A crystal with a mean nearest-neighbour distance of 2.6527 Å within 0.0300 Å is sought among 11 crystals that contain hafnium. The calculations, performed one candidate at a time, employ PET-OMat-S+D3(BJ) in UPET. The following table gives the known mean atomic mass for all candidates.

| candidate | mean atomic mass (u) |
|---|---|
| ZrHfO4 (Pmmn) | 55.62 |
| Hf4GeSnN8 (Pm) | 72.67 |
| HfSi4GeN8 (Pm) | 33.97 |
| ZrHfSe3S (Cm) | 89.78 |
| Hf5Se8S2 (P-3m1) | 105.89 |
| HfPtS4 (C2/m) | 83.64 |
| ZrHf2Se2S4 (Cm) | 81.60 |
| HfVO4 (P2_1) | 48.90 |
| Zr2HfSe6 (P-31m) | 92.75 |
| Hf2BrN2Cl (R3m) | 83.39 |
| Hf2N2O (I4/mmm) | 80.20 |

For crystals that contain hafnium, prior data suggest that the mean atomic mass and the mean nearest-neighbour distance rise together: a higher mean atomic mass mostly coincides with a larger mean nearest-neighbour distance. This relation is used to guide the search.

We begin with HfVO4, for which the mean nearest-neighbour distance comes out as 2.0108 Å. The value lies below the target. The next candidate, ZrHfSe3S, has a higher mean atomic mass of 89.78 u and gives 2.6100 Å. A linear estimate places the target at a mean atomic mass of about 92.69 u. Among the candidates still available, Zr2HfSe6 (92.75 u) lies nearest and returns 2.6721 Å. Accordingly, this is the crystal in question, and the search ends here.